Finding the shear strain between [11-20] and [0001] that gives ScGaN2 (P3m1) a chosen band gap

We want to find the shear strain between [11-20] and [0001] at which the band gap of ScGaN2 (P3m1) comes to 2.33 eV, to within 0.01 eV, and use PBEsol calculations in VASP 6.6.1 for this purpose. It is worth keeping in mind that the runs are limited to a fixed set of settings, namely 0, +1.8, +3.6 and +5.4 %.

At 0 %, the starting point, the result is 2.42 eV. Since the first run, made at the end of the range, gave a value that was too high, every setting that could lower it lies on the same side. We take +1.8 % next and find 2.41 eV. The last step went the right way but not far enough, so the next run is at +3.6 %, further on. It gives 2.37 eV. Drawing a straight line through the last two results, we expect the target near +5.4 %. We run the closest available setting, +5.4 %, and obtain 2.33 eV. This result is close enough to the target of 2.33 eV, and the search stops after four runs.

For reference, the runs described in this section are gathered below, listed in the order in which they were performed.

```
strain (%),band gap (eV)
0,2.42
1.8,2.41
3.6,2.37
5.4,2.33
```